**Finding the biaxial strain in its plane that gives MgCdH4O4 (single layer) a chosen electron affinity**

This section searches for the biaxial strain in its plane that brings the electron affinity of MgCdH4O4 (single layer) to 1.426 eV, to within 0.008 eV, using HSE06@PBE calculations in GPAW. The crystal structures had been relaxed with r2SCAN before these calculations. The choice is limited to 0, +1, +2 and +4 %, since these are the only settings at which runs can be made.

Starting at 0 %, the calculation gives 1.348 eV. The search began at the edge of the available settings, where the result came out too low. This leaves one direction open, and the run with +1 % gives 1.384 eV. A linear estimate from the last two results places the target near +2.2 %, so the next run is at +2 %, the closest setting. It gives 1.421 eV. The target, 1.426 eV, is reached within the tolerance, so the search ends.